### Screening films that contain oxygen for a given ionisation energy

Which of the 10 films that contain oxygen has an ionisation energy within 0.1 eV of 8.4 eV? I calculated the candidates in turn with r2SCAN, using VASP. For each candidate, the mean nearest-neighbour distance from earlier calculations is as follows.

| candidate | crystal structure | film | mean nearest-neighbour distance (Å) |
|---|---|---|---|
| GeO2(100) | Pbcn | 6.5 Å | 1.823 |
| SrCaTi2O6(100) | I-42m | 5.4 Å | 1.955 |
| Hf2N2O(101) | I4/mmm | 11.2 Å | 2.000 |
| YNbO4(001) | P2/c | 10.5 Å | 1.944 |
| SnO2(101) | rutile | 5.3 Å | 2.002 |
| Ba2CaMoO6(110) | Fm-3m | 11.8 Å | 2.122 |
| NaNiO2(100) | C2/m | 5.0 Å | 1.923 |
| MgO(001) | rock salt | 4.2 Å | 2.098 |
| GeSnO4(100) | I-4m2 | 5.8 Å | 1.879 |
| SiGeO4(001) | P2_1 | 21.1 Å | 1.646 |

The choice of the next candidate is guided by earlier results for films that contain oxygen, in which a larger mean nearest-neighbour distance mostly coincided with a lower ionisation energy.

For the first candidate, NaNiO2(100), the ionisation energy comes out as 6.4 eV. Since the result is below the target, I chose a crystal with a smaller mean nearest-neighbour distance, namely SiGeO4(001) (1.646 Å), which gave 8.3 eV. That matches the target of 8.4 eV, so this crystal is the one looked for.